For AlH3 (R-3c), the pressure is varied until the Poisson's ratio reaches 0.090 within 0.005. Each run is a PBEsol calculation in Quantum ESPRESSO. The data set covers 0, 1.5, 3, 4.5 and 6 GPa and no intermediate settings.

Starting at 0 GPa gives a value of 0.056. A first run at the edge of the range gave a value that was too low. Because settings remain on one side only, 1.5 GPa is tried next. It gives 0.091. With the target of 0.090 met within the tolerance, the search ends. By interpolation, the setting for exactly 0.090 is about 1.46 GPa.